## Which thickness of a film with (110) faces gives AlAs (zinc blende) the wanted minimum direct gap

The target was a minimum direct gap of 1.937 eV for AlAs (zinc blende), within 0.007 eV, reached by varying the thickness of a film with (110) faces. The calculations used r2SCAN in VASP 6.6.1. Runs were possible only at 4, 8, 12.1 and 16.1 Å.

The search started at 8 Å, which gave 2.055 eV. The value was above the target. With a single run the direction was unknown, so a second run followed at 12.1 Å, giving 1.951 eV.

The direction was right, the step too small. The next run, at 16.1 Å, gave 1.934 eV. This was close enough to 1.937 eV to end the search. In total it took three runs.